# A beginner's guide to choosing among films that contain cadmium by ionisation energy

Our question: among 10 films that contain cadmium, which one has an ionisation energy of 5.841 eV, to within 0.050 eV? Each candidate is calculated separately with r2SCAN in GPAW. Here is the band gap for each candidate, as found in earlier calculations.

```
candidate,crystal structure,film,band gap (eV)
MgCdS2(11-20),P3m1,6.1 Å,3.029
MgCdSe2(11-20),R-3m,3.9 Å,1.685
CdZnS2(11-20),P3m1,5.9 Å,2.678
MgCd3O4(010),Amm2,12.9 Å,0.788
KCdSb(100),P4/nmm,9.6 Å,0.793
CdSe(110),zinc blende,8.6 Å,1.757
CdSnAs2(110),I-42d,4.3 Å,1.308
CdPbSeS(11-20),R3m,8.1 Å,1.864
MgCdTe2(11-20),R3m,6.9 Å,2.336
Cd2TeSe(100),P4/nmm,8.3 Å,1.312
```

Among films that contain cadmium, earlier results show that the ionisation energy is mostly higher when the band gap is larger. This guides our choice of candidate.

1. We start with CdSnAs2(110). The calculation gives 5.491 eV.
2. Too low. The next candidate should have a larger band gap, so we take MgCdSe2(11-20), at 1.685 eV, and get 5.609 eV.
3. From a linear estimate through the last two points, the target lay near a band gap of 2.426 eV. The nearest candidate left was MgCdTe2(11-20), with 2.336 eV. Its result was 5.732 eV.
4. If the band gap and the result were linked by a straight line, the target would sit at about 2.913 eV. We choose MgCdS2(11-20), whose band gap of 3.029 eV is closest, and get 6.435 eV.
5. A linear estimate from the last two results suggests a band gap of about 2.443 eV. Among the crystals still left, CdZnS2(11-20) is nearest, at 2.678 eV. Its result is 6.330 eV.

The search is now finished, and it has not found the crystal we were after. From the rule behind the search and the values computed so far, the band gap should fall between 2.336 eV and 2.678 eV. Checking the remaining candidates shows that none of them is in this range. The nearest result came from MgCdTe2(11-20), at 5.732 eV.